### Search over pressure for a chosen density in Li4GeCO6 (C2)

This section records a search for the pressure that brings the density of Li4GeCO6 (C2) to 3.389 g/cm³, with a tolerance of 0.030 g/cm³. All runs use PBEsol in the unnamed plane-wave code. Calculations are available only at the following settings: 0, 4, 8, 12 and 16 GPa.

At 0 GPa, the first run yields 2.952 g/cm³. Because pressure raises the density, a value that is too low points the search towards 8 GPa, where the result is 3.274 g/cm³.

A straight line through the last two runs reaches the target at about 10.9 GPa. The nearest available setting is 12 GPa, which gives 3.394 g/cm³. This value is acceptable, being within the tolerance, and the search concludes with three runs in all.